The question addressed is which biaxial strain in the (0001) plane gives Ga3InTeSe3 (P3m1) a volume per atom of 27.52 Å³ to within 0.06 Å³. The answer comes from a series of PBE+D3(BJ) calculations in GPAW 26.7.0. Calculations are limited to a fixed set of settings, namely -1.5, -0.75, 0, +0.75 and +1.5 %.

A first calculation at +1.5 % yields 27.63 Å³.

The value obtained so far is too high. Because stretching a crystal usually gives it more volume, the search moves to +0.75 %, which gives 27.35 Å³.

The search ends without a setting that satisfies the tolerance. Its best result comes from +1.5 %, at 27.63 Å³. Since the target of 27.52 Å³ falls between the values for the adjacent settings +0.75 % and +1.5 %, a linear estimate between them puts the matching setting near +1.21 %.